The share of Sn replaced by Si is to be found at which Ti4PdPt3Sn4 (P-43m) has a density of 9.361 g/cm³, within 0.060 g/cm³. Calculations are done with r2SCAN in VASP. No settings other than 0, 25, 50, 75 and 100 % are available for runs.

First, 100 % is tried, giving 8.197 g/cm³. An extreme setting was used first and produced a result below the target. Only one side of the range is left to search. 50 % gave 8.919 g/cm³. A linear estimate from the last two runs puts the target near 19 %. The closest setting available is 25 %, which gives 9.233 g/cm³. The last step went the right way, but not far enough. Further on, 0 % gives 9.512 g/cm³. The results of 0 % and 25 %, two neighbouring settings, lie on either side of 9.361 g/cm³. Neither is within the tolerance, so no setting is found. The nearer result is that of 25 %, 9.233 g/cm³. Interpolating linearly gives an estimate of about 14 %.